# Adjustment of pressure for a prescribed lattice parameter c of Ta2ZnO6 (C2/m)

Sought: the pressure that gives Ta2ZnO6 (C2/m) a lattice parameter c of 6.217 Å, within 0.020 Å. All runs were made with PBEsol in VASP. No settings other than 0, 5, 10, 15 and 20 GPa were considered in the calculations.

At 0 GPa, the first run yields 6.500 Å.

The next run used 5 GPa, which gave 6.394 Å. This setting was chosen on the side indicated by physics, since pressure usually shortens the lattice parameters and the preceding value was too high.

The last two runs, joined by a straight line, place the target at about 13.3 GPa. At 15 GPa, the nearest setting available, 6.206 Å is obtained.

The deviation from the target is within the tolerance. The search was therefore closed.